Searching crystals that contain phosphorus for a wanted formation energy

The question was which of these 14 crystals that contain phosphorus has a formation energy of -1.593 eV/atom, give or take 0.090 eV/atom. I ran the candidates one by one with SevenNet-0+D3(BJ) in SevenNet. From earlier calculations, the candidates have the following volumes per atom.

| candidate | volume per atom (Å³) |
|---|---|
| NaPH4O5 (P2_1/m) | 9.5 |
| Al2Ga2InP5 (Imm2) | 21.1 |
| TiP2O6F2 (P-3m1) | 13.1 |
| ZnPO3 (R3) | 14.5 |
| BPS4 (I-4) | 18.3 |
| Ga5As4P (R3m) | 22.3 |
| BPO4 (I-4) | 10.6 |
| Al3GaB2P6 (Pm) | 17.0 |
| AlGaInP3 (Cm) | 21.8 |
| Al2AsP (P3m1) | 21.5 |
| Ga2BP3 (Pm) | 16.8 |
| NbPO5 (P4/nmm) | 12.4 |
| Al2BP3 (Pm) | 17.0 |
| Li3PSe4 (I-42m) | 22.1 |

Earlier results for crystals that contain phosphorus show that those with a larger volume per atom mostly have a higher formation energy. I used that to pick the next candidate.

First up was TiP2O6F2. The result was -2.611 eV/atom.

Too low. Next was BPS4, with a larger volume per atom of 18.3 Å³. The result was -0.426 eV/atom.

A linear estimate from the last two results points to a volume per atom near 15.5 Å³. The closest remaining candidate is ZnPO3 (14.5 Å³). The result was -1.564 eV/atom.

That matches -1.593 eV/atom within the tolerance. This is the one. It took three runs.